Screening of crystals that contain magnesium by band gap

A band gap of 2.615 eV, within 0.050 eV, is the target of this search among 9 crystals that contain magnesium. For each candidate, the band gap is obtained from a separate PBE0@PBE calculation in GPAW. The crystal structures used here had been relaxed beforehand with PBE. Before the search, the mean atomic mass of each candidate is already available, as shown in the following table.

| candidate | mean atomic mass (u) |
|---|---|
| MgZn5O6 (P-4m2) | 37.3 |
| MgZnCd2Te4 (Amm2) | 103.1 |
| Mg2ZnCdO4 (P4mm) | 36.3 |
| MgCdS2 (R-3m) | 50.2 |
| CaMg2As2 (P-3m1) | 47.7 |
| MgCdGe2O4 (Pm) | 43.2 |
| MgF2 (rutile) | 20.8 |
| MgCdTe2 (R3m) | 98.0 |
| MgZnIn4O8 (F-43m) | 48.4 |

Earlier results for crystals that contain magnesium show that those with a higher mean atomic mass mostly have a smaller band gap. This is used to guide the choice of candidates.

The first candidate is MgF2, for which a band gap of 9.905 eV is obtained.

This result is above the target, so a crystal with a higher mean atomic mass is taken next: MgCdTe2, whose mean atomic mass is 98.0 u. It gives 2.618 eV.

With this result inside the tolerance, the crystal is identified as the one sought, after two runs.